This search looks for the biaxial strain in its plane at which the ionisation energy of ZrS2 (single layer) comes to 6.36 eV, to within 0.01 eV. PBEsol calculations, run in VASP. The grid of settings is fixed at -1, 0, +1 and +2 %, so every run has to use one of these.

Starting at -1 %: 6.29 eV. Run one sat at the edge of the available settings and came out too low. With one side left to search, 0 % is next. Result: 6.37 eV. This result is close enough to 6.36 eV, and the search ends.